Using the unnamed code with PBEsol, I searched for the pressure at which the lattice parameter a of ZrHf3 (Pmm2) comes to 3.1515 Å, within 0.0010 Å. The settings we could run are 0, 0.5, 1 and 2 GPa. Nothing in between was computed.

Starting point 0.5 GPa, result 3.1656 Å. The value so far is too high. Since pressure usually shortens the lattice parameters, the next run goes to 2 GPa, which gives 3.1513 Å. Close enough to the target of 3.1515 Å. Done after two runs. For exactly 3.1515 Å, interpolation between the runs gives roughly 1.979 GPa.